The pressure required for a prescribed mean nearest-neighbour distance in BaZrN2 (P4/nmm)

For BaZrN2 (P4/nmm), I determine with PBEsol calculations in the unnamed plane-wave code the pressure at which the mean nearest-neighbour distance comes to 2.148 Å within 0.004 Å. I could only run calculations at 0, 4, 8, 12 and 16 GPa, so the answer is restricted to these settings.

I start at 8 GPa and obtain 2.170 Å. At this point my result was too high. It is known that pressure usually brings the atoms closer together, so the next setting I chose was 16 GPa, and it yielded 2.134 Å. The last two runs, joined by a straight line, put the target at roughly 12.9 GPa. At 12 GPa, the nearest available setting, I find 2.150 Å. This matches the target of 2.148 Å within the tolerance, so I stopped the search after three runs.